The target is a maximum zone-centre phonon frequency without LO shift of 346.3 cm⁻¹, within 20.0 cm⁻¹. The candidates are 16 crystals that contain indium. Each run uses PET-OMat-S in UPET 0.3.1 on one candidate.

The table below lists the known mean atomic mass of each candidate.

\begin{tabular}{lrr}
\hline
candidate & structure & mean atomic mass (u) \\
\hline
InCoNi & P6\_3/mmc & 77.48 \\
Ga2In3P5 & R3m & 63.88 \\
InAuTe2 & P3m1 & 141.75 \\
Ga4InSb4As & R3m & 95.57 \\
AlIn4Sb2N3 & R3m & 77.18 \\
Al4In3As4P3 & R3m & 60.36 \\
YIn4N5 & I4/mmm & 61.82 \\
AlGa3InAs5 & R3m & 72.56 \\
GaInO3 & P6\_3/mmc & 46.51 \\
In4BiSbP2 & Pmm2 & 106.50 \\
Zr4AlInC2 & P-6m2 & 66.34 \\
YSc4InN6 & P4mm & 38.97 \\
Mn2InNi4Sb & R-3m & 72.65 \\
Y2Sc2InN5 & R-3m & 45.26 \\
In2Co3Pd3Sb2 & Pmm2 & 96.92 \\
In2Rh & P4/mmm & 110.85 \\
\hline
\end{tabular}

The choice of candidates is guided by earlier results. For crystals that contain indium, those with a higher mean atomic mass mostly have a lower maximum zone-centre phonon frequency without LO shift. Candidate 1 is Y2Sc2InN5, with a maximum zone-centre phonon frequency without LO shift of 584.3 cm⁻¹. The value is above the target. The next candidate should have a higher mean atomic mass. InCoNi has 77.48 u, and it gives 249.6 cm⁻¹. By a straight line through the last two points, the target lies near a mean atomic mass of 68.17 u. Of the candidates left, Zr4AlInC2 is closest, with 66.34 u. It yields 563.9 cm⁻¹. A linear estimate gives about 74.05 u for the mean atomic mass. Among the remaining crystals, Mn2InNi4Sb at 72.65 u is nearest. It gives 212.9 cm⁻¹. The straight line through the last two results points to a mean atomic mass of about 70.25 u. The next candidate is AlGa3InAs5, at 72.56 u. Its value is 352.4 cm⁻¹. This value is close enough to the target. No further crystal is checked.